**Setting biaxial strain in the (001) plane so that Ba4Zr3SnO12 (P4/mmm) has the wanted minimum optical phonon frequency**

Which biaxial strain in the (001) plane gives Ba4Zr3SnO12 (P4/mmm) a minimum optical phonon frequency of 52.5 cm⁻¹, within 0.7 cm⁻¹? Each run is a MACE-MPA-0 calculation in MACE. Runs are limited to -2, -1, 0, +1 and +2 %.

The first run, at 0 %, gives 55.9 cm⁻¹. The value is above the target, and the direction is not yet known. Second run at -2 % gives 60.5 cm⁻¹. The step went the wrong way, so the next run is at +1 %. Result: 52.5 cm⁻¹. That is near enough to 52.5 cm⁻¹, so the search ends after three runs.